Target: a density of 7.385 g/cm³ ± 0.020 g/cm³ for YInN2 (P-3m1), by adjusting the pressure. Calculations: PBEsol, VASP 6.6.1. Runs are restricted to 0, 2, 4, 6 and 8 GPa, and no other settings can be requested.

The first run, at 0 GPa, gives 7.162 g/cm³. The value so far is too low. Since pressure raises the density, the next setting is 2 GPa, which gives 7.243 g/cm³. A linear estimate from the last two points puts the target near 5.5 GPa. We run at 6 GPa, the closest setting, and get 7.398 g/cm³. The result lies within the tolerance, and the search ends after three runs.